**A crystal with the wanted work function among films that contain sulfur**

The target was a work function of 5.0 eV, within 0.1 eV. The candidates were 11 films that contain sulfur. I calculated one at a time, with r2SCAN in the unnamed plane-wave code. From earlier calculations, the candidates have the following mean nearest-neighbour distances.

```json
[
  {"candidate": "Cd4TeS3(11-20)", "crystal structure": "R-3m", "film": "9.7 Å", "mean nearest-neighbour distance (Å)": 2.666},
  {"candidate": "InBiS2(100)", "crystal structure": "P2_1/m", "film": "12.5 Å", "mean nearest-neighbour distance (Å)": 2.597},
  {"candidate": "V5S4(101)", "crystal structure": "I4/m", "film": "8.8 Å", "mean nearest-neighbour distance (Å)": 2.311},
  {"candidate": "Ti3Ir3S2O10(100)", "crystal structure": "–", "film": "10 Å, S at the surface", "mean nearest-neighbour distance (Å)": 1.990},
  {"candidate": "NbS(10-10)", "crystal structure": "NiAs type", "film": "11.3 Å", "mean nearest-neighbour distance (Å)": 2.451},
  {"candidate": "Ti3Nb3S2O10(010)", "crystal structure": "–", "film": "10 Å, S at the surface", "mean nearest-neighbour distance (Å)": 1.984},
  {"candidate": "Co3Pd2PtSO5(100)", "crystal structure": "–", "film": "13 Å, S at the surface", "mean nearest-neighbour distance (Å)": 1.926},
  {"candidate": "Mo10S2O13(10-11)", "crystal structure": "–", "film": "10 Å, S at the surface", "mean nearest-neighbour distance (Å)": 2.055},
  {"candidate": "Ti3S2O(10-10)", "crystal structure": "–", "film": "8 Å, O at the surface", "mean nearest-neighbour distance (Å)": 2.291},
  {"candidate": "CoMo2S4(100)", "crystal structure": "C2/m", "film": "11.3 Å", "mean nearest-neighbour distance (Å)": 2.273},
  {"candidate": "W3SO5(110)", "crystal structure": "–", "film": "10 Å, S at the surface", "mean nearest-neighbour distance (Å)": 2.001}
]
```

Earlier results help here. For films that contain sulfur, those with a larger mean nearest-neighbour distance mostly show a smaller work function. So the mean nearest-neighbour distance guides the search. The first run was for Ti3Ir3S2O10(100). It gave a work function of 6.4 eV. The value was too high, so the next candidate needed a larger mean nearest-neighbour distance. V5S4(101) has 2.311 Å. Its result was 3.8 eV. That is too low, so I picked a crystal with a smaller mean nearest-neighbour distance: W3SO5(110), at 2.001 Å. It gave 4.9 eV. That matches 5.0 eV within the tolerance. This is the one. It took three runs.